The volume per atom of Si3Sn (P3m1) as a function of share of Sn replaced by C

We search for the share of Sn replaced by C that brings the volume per atom of Si3Sn (P3m1) to 22.908 Å³, with a tolerance of 0.600 Å³. Each run uses GFN1-xTB in tblite. The calculations can be set up for the following settings and no others: 0, 25, 50 and 75 %.

The first run, at 0 %, gives 24.121 Å³.

The first result, taken at an end of the range, was too high. This leaves only one direction open. Running with 50 % gives 19.520 Å³.

The results at 0 % and 50 % lie on either side of the target. The run at 25 %, between them, yields 21.271 Å³.

The settings 0 % and 25 % are neighbours, and the target of 22.908 Å³ lies between their results. Neither result is within the tolerance. The closest is 0 %, with 24.121 Å³. A straight line between the two results reaches the target at about 11 %.